### Dependence of the maximum zone-centre phonon frequency without LO shift of Ge (diamond) on the pressure

The aim is to find the pressure at which the maximum zone-centre phonon frequency without LO shift of Ge (diamond) reaches 277.8 cm⁻¹, within 2.0 cm⁻¹. Calculations with PBE in GPAW are used to answer this. Calculations are available only at the settings 0, 2, 4 and 8 GPa.

At 4 GPa, the first calculation yields 298.0 cm⁻¹.

The value is above the target, and one result alone does not indicate the direction to go. A second run at 8 GPa gives 314.2 cm⁻¹.

A straight line through the last two runs reaches the target at about -1.0 GPa. The nearest available setting is 0 GPa, which gives 276.9 cm⁻¹.

This is close enough to the target of 277.8 cm⁻¹, and the search stops.

The following table summarizes every run in the order in which it was performed.

```
pressure (GPa)  max. phonon at Γ, no LO shift (cm⁻¹)
4                                              298.0
8                                              314.2
0                                              276.9
```